This search looks for the pressure that brings the lattice parameter c of SiGeSn2 (P3m1) to 7.036 Å, within 0.010 Å, using RPBE in VASP. Runs are possible only at 0, 1.5, 3 and 4.5 GPa.

The first run, at 0 GPa, gives 7.196 Å. Next run: 1.5 GPa, chosen because the value is too high and pressure usually shortens the lattice parameters. It gives 7.129 Å. By a straight line through the last two points, the target lies at about 3.6 GPa. The run at 3 GPa, the closest setting available, gives 7.067 Å. Right direction, but too short a step. Going further, to 4.5 GPa, gives 7.011 Å. No setting meets the target of 7.036 Å. The results of 3 GPa and 4.5 GPa, neighbouring settings, lie on either side of it, but neither is within the tolerance. Closest is 4.5 GPa, with 7.011 Å. A straight line between the two results reaches 7.036 Å at about 3.8 GPa.